Searching crystals of space group Pm-3m for a wanted net spin moment per atom

Among 8 crystals of space group Pm-3m, we look for one that reaches a net spin moment per atom of 0.6 μB, within 0.1 μB, calculating each candidate with PBEsol in SIESTA. Earlier calculations give the density of states near the Fermi level of each candidate, as the following table lists.

| candidate | DOS within 0.2 eV of the Fermi level (states/eV per atom) |
|---|---|
| Mn3PdN | 0.74 |
| Mn3ZnN | 0.78 |
| Mn3AlC | 0.74 |
| Co3SnC | 0.90 |
| Cr4C3N | 0.82 |
| TiCr3N4 | 0.64 |
| V3CdN | 1.21 |
| ZnCo3C | 0.89 |

Earlier results for crystals of space group Pm-3m guide the search. In these crystals, the net spin moment per atom is mostly smaller when the density of states near the Fermi level is higher.

The search starts with Mn3ZnN, whose net spin moment per atom comes out as 0.8 μB.

Since the value is too high, we choose Cr4C3N, with a higher density of states near the Fermi level of 0.82 states/eV per atom. The calculation gives 0.7 μB.

The crystal thus fulfils the condition, and the search ends after two runs.